Among 11 crystals of three elements, one with an elastic constant C12 of 11.88 GPa, within 2.00 GPa, is sought. Calculations use PBEsol+D3 in GPAW, one candidate per run. For each candidate, mean nearest-neighbour distance is already available from earlier calculations:

| candidate | structure | mean nearest-neighbour distance (Å) |
|---|---|---|
| CsNa2Bi | Heusler | 3.4887 |
| Al3AsP2 | P3m1 | 2.3732 |
| Cd3Te2Se | I-4m2 | 2.6954 |
| CsNa2As | Heusler | 3.3015 |
| CsGeBr3 | cubic perovskite | 2.9467 |
| CsNa2Sb | Heusler | 3.4299 |
| Mg3ZnSe4 | P-43m | 2.4781 |
| CsNa2P | Heusler | 3.2350 |
| CsCdBr3 | cubic perovskite | 2.9515 |
| SiGeC6 | P-4m2 | 1.6962 |
| Ga3AsP2 | P3m1 | 2.3751 |

Earlier results for crystals of three elements show that a larger mean nearest-neighbour distance mostly goes with a lower elastic constant C12. This guides the choice among crystals of three elements.

Candidate 1: CsNa2Bi. Result: 7.86 GPa. Since the value falls short of the target, CsNa2As is chosen next for its smaller mean nearest-neighbour distance of 3.3015 Å. Result: 9.43 GPa. From a straight line through the two latest results, the target corresponds to a mean nearest-neighbour distance of about 3.0094 Å. The next candidate is CsCdBr3, at 2.9515 Å, with a result of 20.33 GPa. A straight line through the last two results places the target at a mean nearest-neighbour distance of about 3.2228 Å. Of the remaining candidates, CsNa2P is nearest, at 3.2350 Å, and gives 10.71 GPa. This is the crystal sought, and the search ends.